The question is which of 10 crystals that contain tantalum reaches a density of states near the Fermi level of 0.16 states/eV per atom, with a tolerance of 0.01 states/eV per atom. Candidates are calculated individually with vdW-DF in SIESTA 5.4.2.

The volume per atom of each candidate is known from earlier calculations and is listed below.

| candidate | structure | volume per atom (Å³) |
|---|---|---|
| TaAl3Ni2 | P4/mmm | 14.104 |
| TaN | WC type | 11.204 |
| TaHgO3 | cubic perovskite | 13.383 |
| HfTaC2 | P-4m2 | 15.333 |
| TaW2Mo | Pmmm | 16.919 |
| TaAl | P4/mmm | 17.267 |
| TaWO5 | Amm2 | 14.089 |
| TaAl3 | I4/mmm | 16.372 |
| TaN | NiAs type | 11.093 |
| TaNbW2 | F-43m | 17.394 |

Earlier results for crystals that contain tantalum show that those with a larger volume per atom mostly have a higher density of states near the Fermi level. This guides the choice of the next candidate. For the first candidate, TaW2Mo, the density of states near the Fermi level comes out as 0.43 states/eV per atom. Since the value is above the target, a crystal with a smaller volume per atom is chosen next. This is TaWO5 (14.089 Å³), which gives 0.46 states/eV per atom. For TaWO5, the result departs from the rule of thumb and moves away from the target. Factors besides volume per atom play a role here. The search proceeds. To bring the value down, TaN (NiAs type) is calculated next, with a smaller volume per atom of 11.093 Å³. It yields 0.17 states/eV per atom. This is within the tolerance. The search ends after three runs with this crystal.